Searching crystals of space group C2/m for a target formation energy

Among 8 crystals of space group C2/m, we want one whose formation energy is -0.5247 eV/atom, within 0.0700 eV/atom. The formation energy is calculated for each candidate in turn, with PBEsol in the unnamed code.

From earlier calculations, the candidates have the following values of mean nearest-neighbour distance:

| candidate | mean nearest-neighbour distance (Å) |
|---|---|
| Hf4VCr2N7 | 2.1334 |
| MgZnO2 | 2.1083 |
| Y3Sc2InN6 | 2.2849 |
| Cr2GaAuO4 | 1.9965 |
| GaIn | 2.9608 |
| Ti5Te2Se2 | 2.6162 |
| GeSn2Te4 | 2.9370 |
| YS2 | 2.4949 |

Earlier results for crystals of space group C2/m show that a larger mean nearest-neighbour distance mostly goes with a higher formation energy. We use that to guide the choice.

1. We start with Hf4VCr2N7. Its formation energy is -1.3485 eV/atom.
2. The result is below target, so a larger mean nearest-neighbour distance is called for. Ti5Te2Se2 has 2.6162 Å and comes out at -0.9526 eV/atom.
3. That is too low, so we move to a crystal with a larger mean nearest-neighbour distance: GeSn2Te4, at 2.9370 Å. It gives -0.1520 eV/atom.

Closing note on this search. The results so far, read together with the guiding rule, put the mean nearest-neighbour distance of the wanted crystal between 2.6162 Å and 2.9370 Å. Among the candidates not yet tried, none has a mean nearest-neighbour distance in that range. Nearest so far: -0.1520 eV/atom, for GeSn2Te4.